Computational search for a given shortest interatomic distance in crystals of two elements

r2SCAN calculations in the unnamed plane-wave code are used to identify, among 12 crystals of two elements, a crystal whose shortest interatomic distance equals 2.455 Å within 0.030 Å. One candidate is calculated at a time. Known values of the mean atomic mass are given for all candidates in the following table.

\begin{tabular}{lr}
\hline
candidate & mean atomic mass (u) \\
\hline
SiGe (wurtzite) & 50.36 \\
TeO2 (fluorite) & 53.20 \\
MnSi (P2\_13) & 41.51 \\
TiB2 (P6/mmm) & 23.16 \\
NaCl (zinc blende) & 29.22 \\
TiSb (CsCl type) & 84.81 \\
BiF3 (ReO3 type) & 66.49 \\
BaS3 (P-42\_1m) & 58.38 \\
Ru2Si (Pnma) & 76.74 \\
LiF (CsCl type) & 12.97 \\
BiB (zinc blende) & 109.89 \\
Li2O (antifluorite) & 9.96 \\
\hline
\end{tabular}

For crystals of two elements, it is known from earlier results that the shortest interatomic distance is mostly larger where the mean atomic mass is higher. This relation is applied when candidates are chosen. SiGe is calculated first and gives 2.396 Å. The value falls short of the target, so a candidate with a higher mean atomic mass is chosen. For BaS3 (58.38 u), 2.078 Å is obtained. This result for BaS3 runs counter to the rule of thumb, so the mean atomic mass cannot be the sole determining factor. The search continues with the remaining candidates. A higher mean atomic mass is sought next because the value is too low, and TiSb, with a mean atomic mass of 84.81 u, gives 2.949 Å. From a straight line through the two most recent results, a mean atomic mass of about 69.82 u is expected to meet the target. BiF3 (66.49 u) comes closest among those left and gives 2.263 Å. Taking a straight line through the preceding two results, a mean atomic mass near 71.62 u is predicted. Among the remaining crystals, Ru2Si (76.74 u) is nearest and yields 2.440 Å. The target of 2.455 Å is thus met by this crystal, and no further candidates were examined.